Finding the biaxial strain in the (001) plane that gives InAgSe2 (I-42d) the wanted in-plane stress

Using LDA in CP2K, we search for the biaxial strain in the (001) plane that gives InAgSe2 (I-42d) an in-plane stress of -0.93 GPa, within 0.09 GPa. Calculations were possible only at -2, -1, +1 and +2 %.

At +2 %, the first calculation gives 0.87 GPa. The value so far is too high. Since more stretching needs more tensile stress, the next setting should lie on the side that corrects this, so we try -1 %, which gives -0.47 GPa.

Going by a straight line through the last two runs, the target lies at about -2.0 %. So the next run is at -2 %, the nearest possible setting, which gives -0.94 GPa. That is close enough to the target of -0.93 GPa, and the search stops after three runs.